## Screening crystals of space group P4/mmm for a wanted net spin moment per atom

Goal: among 10 crystals of space group P4/mmm, find one with a net spin moment per atom of 0.5 μB (tolerance 0.1 μB). Each candidate is calculated separately in the unnamed plane-wave code at the r2SCAN level.

The table below gives the density of states near the Fermi level of the candidates as found in earlier calculations.

```
candidate  DOS within 0.2 eV of the Fermi level (states/eV per atom)
BaYFe2O5                                                        0.21
ZrCrN2                                                          0.32
Mn4Co3Pt                                                        0.66
Ba2TiRuO6                                                       0.14
CrMoC2                                                          0.33
ZrNbV2N4                                                        0.50
Ba2HfRuO6                                                       0.19
FePt                                                            0.61
Ba2ZrRuO6                                                       0.20
TaRu2Ge                                                         0.56
```

For crystals of space group P4/mmm, earlier results link a higher density of states near the Fermi level with a larger net spin moment per atom in most cases. Candidates are picked with this in mind.

For Ba2HfRuO6, taken first, the net spin moment per atom is 0.2 μB. To bring the value up, CrMoC2 is chosen (density of states near the Fermi level 0.33 states/eV per atom, higher). Result: 0.5 μB. This is the crystal that was looked for, so the search stops here.